### How to set the share of Ge replaced by Ni so that Ge3N4 (P6_3/m) reaches a chosen distance to the site's neighbours

The question is at which share of Ge replaced by Ni the distance to the site's neighbours of Ge3N4 (P6_3/m) reaches 1.8555 Å, within 0.0007 Å. I answered it with SevenNet-l3i5 calculations in SevenNet. The settings available are 0, 4.17, 8.33 and 16.67 %. No other values can be run.

At 8.33 % the result is 1.8456 Å. This falls short of the target. To find out which way to move, the next run is at 16.67 %, and it comes out at 1.8410 Å. That step went the wrong way, so the next run is on the other side, at 0 %. It gives 1.8553 Å. That meets the target within the tolerance, and the search ends here.

The table below lists every run from above in the order it was carried out.

| share replaced (%) | mean distance to neighbours (Å) |
|---|---|
| 8.33 | 1.8456 |
| 16.67 | 1.8410 |
| 0 | 1.8553 |